Among 13 crystals of three elements, one with an effective electron mass of 0.38 mₑ, within 0.04 mₑ, is sought. Calculations use optB86b-vdW in VASP 6.6.1, one candidate per run. Structural relaxation was done separately, with r2SCAN, before these runs. For each candidate, the band gap is available from earlier calculations. The values are as follows.

| candidate | structure | band gap (eV) |
|---|---|---|
| ScAlN2 | Cm | 0.775 |
| LiSbO3 | R-3 | 3.140 |
| WPbO4 | P2_13 | 4.451 |
| ScInN2 | Cm | 1.442 |
| Si5SnC6 | P3m1 | 0.955 |
| Tl4SeS3 | Fmm2 | 0.439 |
| HfSi7C8 | Pm | 1.575 |
| InAgS2 | I-42d | 0.358 |
| LiNbS3 | R3c | 0.870 |
| BaTiO3 | P4mm | 1.825 |
| NaLiO2 | P6_3/mmc | 2.266 |
| NaLiS2 | P6_3/mmc | 1.343 |
| HfSnO4 | R-3m | 2.389 |

Earlier results for crystals of three elements show that those with a larger band gap mostly have a larger effective electron mass. This guides the choice of the next candidate. Candidate one, InAgS2, yields 0.08 mₑ. The value is too low. ScAlN2, whose band gap is larger at 0.775 eV, gives 0.36 mₑ. This is close enough to 0.38 mₑ. The crystal sought has been found after two runs.